Among 13 crystals of three elements, a crystal with a volume per atom of 14.2 Å³, within 0.6 Å³, was sought. Candidates were calculated one after another using r2SCAN in VASP 6.6.1.

Each candidate is listed below with its mean atomic mass, which was known before the search.

| candidate | mean atomic mass (u) |
|---|---|
| Al10WMo (P321) | 45.80 |
| MgCd2O3 (P3m1) | 49.52 |
| ZnSnB4 (Pmmm) | 37.89 |
| TiMoSi4 (F222) | 42.69 |
| ZnSiN2 (R-3m) | 30.37 |
| GaIn5N6 (R3) | 60.66 |
| TiSn3Te8 (R-3m) | 118.73 |
| NbV3Si4 (Pmmm) | 44.76 |
| Y3ScO6 (P3m1) | 40.77 |
| TiTaNb2 (Heusler) | 103.66 |
| MgHgSb (half-Heusler) | 115.55 |
| Zr4H3F (I-42m) | 48.36 |
| BaPt4O8 (R-3m) | 80.43 |

In earlier results for crystals of three elements, a larger volume per atom was mostly found where the mean atomic mass was higher. This trend guided the search. The first candidate was ZnSnB4, with a volume per atom of 10.6 Å³. The result was below the target, so the next candidate had a higher mean atomic mass. This was MgCd2O3 (49.52 u), which gave 14.9 Å³. The last two results, joined by a straight line, suggested a mean atomic mass of about 47.63 u. The next run was therefore for Zr4H3F, at 48.36 u, and gave 13.9 Å³. This crystal was within the tolerance of the target, and the search ended after three runs.